The question is which of 9 crystals that contain phosphorus has a volume per atom of 21.60 Å³, within 0.50 Å³. The volume per atom is calculated with PBE+D3(BJ) in VASP, one candidate at a time.

The mean atomic mass is available for all candidates. The table shows it.

```
candidate	structure	mean atomic mass (u)
ZrPtP2Br2	Pm	84.7
As2PCl	P3m1	54.1
Mo2PS2	R-3m	57.4
Ga4Sb3P	P-43m	84.4
Al3B5P4N4	Cm	19.7
NaMgP	P6_3mc	26.1
Al2SbPO8	P222	27.9
In2B4Sb3P3	Amm2	60.9
AlP2N3	P-6m2	21.8
```

Guide for the search: earlier results for crystals that contain phosphorus. In these, the volume per atom is mostly larger where the mean atomic mass is higher. Run 1: As2PCl. Result: 20.41 Å³. The last result is too low. A crystal with a higher mean atomic mass is next. This is Mo2PS2, with a mean atomic mass of 57.4 u. It gives 15.78 Å³. With Mo2PS2, the value moved the wrong way. So the mean atomic mass alone does not decide the outcome. Since the value is too low, ZrPtP2Br2 follows. Its mean atomic mass of 84.7 u is higher. The calculation gives 21.78 Å³. This is the crystal looked for. The search concludes.